Let us ask at what biaxial strain in the (0001) plane the mean nearest-neighbour distance of Mo4Te6SeS (P3m1) equals 2.6343 Å, allowing a tolerance of 0.0010 Å. The answer comes from calculations with r2SCAN+rVV10, made in VASP. Only a discrete set of settings can be examined here, namely -1.6, -0.8, 0, +0.8 and +1.6 %.

Starting at -0.8 %, we find 2.6393 Å. It helps here to recall that stretching a crystal usually moves its atoms apart. The value obtained so far is too high, so the next run uses -1.6 %, on the side this indicates, and yields 2.6341 Å. This lies within the tolerance of the target, so the search ends after two runs. Exactly 2.6343 Å would lie, by interpolation between the runs, at about -1.569 %.